We looked for the thickness of a film with (11-20) faces that brings the surface energy of CdSiCS (P3m1) to 0.57 J/m², with a tolerance of 0.02 J/m², using PBEsol in VASP 6.6.1. Our choice was restricted to the settings we could actually run, which were 5, 6.7, 8.3 and 10 Å.

At 8.3 Å, the result is 0.51 J/m².

This is too low, and one run cannot tell us which way to go, so we tried 10 Å next. It gives 0.42 J/m².

This moved away from the target, so the next run is on the other side, at 5 Å: 0.85 J/m².

The target lies between the results at 5 Å and 8.3 Å, so we tried 6.7 Å, which lies between them. It gives 0.57 J/m².

This is close enough to 0.57 J/m², and we are done after four runs.